# Which of the tellurium vacancies in crystals that contain tellurium has the wanted defect formation energy

Among 9 tellurium vacancies in crystals that contain tellurium, one with a defect formation energy of 1.08 eV, within 0.04 eV, is sought. Calculations with PBE+D3(BJ) in Quantum ESPRESSO are run one candidate at a time.

For each candidate, earlier calculations provide the outward shift of the neighbours. These values are given in the table.

```
candidate    crystal structure                                                                                 defect  mean outward shift of neighbours (Å)
PbBi4Te7                 P-3m1                                             Te vacancy (site 3 of 4), cell of 35 atoms                                -0.209
Bi5SbTe5Se                P3m1                                             Te vacancy (site 1 of 5), cell of 35 atoms                                -0.123
Bi2Te3                    R-3m  Te vacancy (6-fold site), −2.25% biaxial strain in the (0001) plane, cell of 34 atoms                                -0.159
BiSb3Te6                   R3m                                             Te vacancy (site 2 of 6), cell of 29 atoms                                -0.160
AlCuSb2Te5                P3m1                                             Te vacancy (site 1 of 5), cell of 35 atoms                                 0.128
GaIn3Te2Se2               P3m1                                             Te vacancy (site 1 of 2), cell of 31 atoms                                -0.359
BiSbTe3                   R-3m                                            Te vacancy (next to 6 Sb), cell of 29 atoms                                -0.122
Ga2In2TeSe3               P3m1                   Te vacancy, −3% biaxial strain in the (0001) plane, cell of 31 atoms                                -0.351
Bi3SbTe6                   R3m                                             Te vacancy (site 4 of 6), cell of 29 atoms                                -0.220
```

Among tellurium vacancies in crystals that contain tellurium, a larger outward shift of the neighbours mostly goes with a higher defect formation energy. This follows from earlier results and guides the search.

First, the Te vacancy in Ga2In2TeSe3 is calculated. The result is 0.45 eV. This is too low, so the next candidate has a larger outward shift of the neighbours: the Te vacancy in PbBi4Te7, with -0.209 Å. It gives 1.86 eV. This is too high, so the next candidate has a smaller outward shift of the neighbours: the Te vacancy in Bi3SbTe6, with -0.220 Å. It gives 1.61 eV. The screening stops here with no hit. By the guiding rule and the data so far, the outward shift of the neighbours of the wanted crystal should lie between -0.351 Å and -0.220 Å. Among the untried candidates, none has an outward shift of the neighbours in this window. The closest value came from the Te vacancy in Bi3SbTe6: 1.61 eV.